The formation energy of GaIn3O6 (R3) as a function of the share of In replaced by Lu

The question here is at which share of In replaced by Lu the formation energy of GaIn3O6 (R3) comes to −3.121 eV/atom, to within 0.070 eV/atom. Calculations with PBE+D3 in CP2K are used to find it. For this question, results are available only for 0, 33.3, 66.7 and 100 %.

We begin at 0 %, which gives −1.610 eV/atom. Too high at the first, end-of-range setting. That leaves settings on one side only. The next, 33.3 %, gives −2.108 eV/atom.

That step helped, though not enough, so we continue to 100 %. The result there is −3.106 eV/atom. So 100 % is the answer, with a value of −3.106 eV/atom. We needed three runs to reach it.

All runs described above are summarised in the next table, in the order in which they were made.

| share replaced (%) | formation energy (eV/atom) |
|---|---|
| 0 | −1.610 |
| 33.3 | −2.108 |
| 100 | −3.106 |